Target: a lattice parameter a of 3.042 Å (within 0.001 Å) for Si7GeC6 (R3m). The pressure is varied and each setting is calculated with r2SCAN+rVV10 in VASP 6.6.1. Calculations are available only at 0, 1, 2 and 4 GPa.

First run: 0 GPa, giving 3.053 Å. The value so far is too high. Since pressure usually shortens the lattice parameters, the next run uses 1 GPa, which gives 3.048 Å. A linear estimate through the last two points gives about 2.2 GPa, so the next run is at 2 GPa. It yields 3.042 Å. The result lies within the tolerance, and the search stops here.

In the following table, the runs are listed in the order in which they were carried out.

| pressure (GPa) | a (Å) |
|---|---|
| 0 | 3.053 |
| 1 | 3.048 |
| 2 | 3.042 |